The task is to find which of 11 crystals of space group P3m1 has an elastic constant C12 of 90.1 GPa, within 6.0 GPa. The elastic constant C12 is calculated for one candidate at a time with PET-OMAD-S in UPET.

Earlier calculations give the following values of formation energy for the candidates.

| candidate | formation energy (eV/atom) |
|---|---|
| In8Sb4AsP3 | -0.090 |
| ZnCdTeSe | -0.431 |
| AlBPN | -0.804 |
| In2B2Sb3P | 0.276 |
| Hf2TiC2N | -1.328 |
| Zr2VCN2 | -1.393 |
| TaWMoN3 | -0.734 |
| Y3Sc2InN6 | -1.574 |
| MgGeN2 | -0.492 |
| BePbSeS | -0.490 |
| HfTiMoN3 | -1.375 |

The selection relies on a trend seen in earlier results for crystals of space group P3m1: a higher formation energy mostly accompanies a lower elastic constant C12.

The search begins with HfTiMoN3, which gives 186.4 GPa. The result is too high. The next candidate therefore has a higher formation energy: ZnCdTeSe, at -0.431 eV/atom, which gives 35.9 GPa. Joining the two latest results by a straight line gives a formation energy of roughly -0.771 eV/atom for the target. Among those left, AlBPN, with -0.804 eV/atom, lies nearest. Its result is 90.9 GPa. This lies within the tolerance, which identifies this crystal as the one sought.